This entry records a search for the biaxial strain in the (001) plane at which Li2CdSiSe4 (I-4) attains a density of 4.10 g/cm³ to within 0.01 g/cm³, using PBEsol in GPAW 26.7.0. For this question the available runs cover -1.2, 0, +1.2 and +2.4 % only.

At 0 %, the starting point, the calculation yields 4.07 g/cm³.

Given that stretching a crystal usually lowers its density, a result that is too low calls for a move toward −1.2 %. The run there gives 4.10 g/cm³.

The result lies within the allowed deviation from the target, so the search ends after two runs.